**Determination of the share of Ni replaced by Pt at which Ni2SiGe (P2_1/m) attains a prescribed lattice parameter c**

At which share of Ni replaced by Pt does the lattice parameter c of Ni2SiGe (P2_1/m) come to 5.9378 Å, within 0.0200 Å? Calculations with optB88-vdW, carried out in SIESTA, are used to answer this. A run may be performed at each of the settings 0, 25, 50, 75 and 100 %, but at no other setting.

The search begins at 50 %, where the result is 6.0448 Å.

This exceeds the target. To learn which way to go, a second run is made at 75 %, which gives 6.1018 Å.

Taking the last two runs and assuming a straight line, the target is expected near 3 %. The nearest possible setting is 0 %, and it gives 5.8074 Å.

Drawing a straight line through the last two points puts the target near 33 %. The next run is therefore made at 25 %, the nearest available setting, and gives 5.9352 Å.

The target is thus met within the tolerance, and the search concludes after four runs.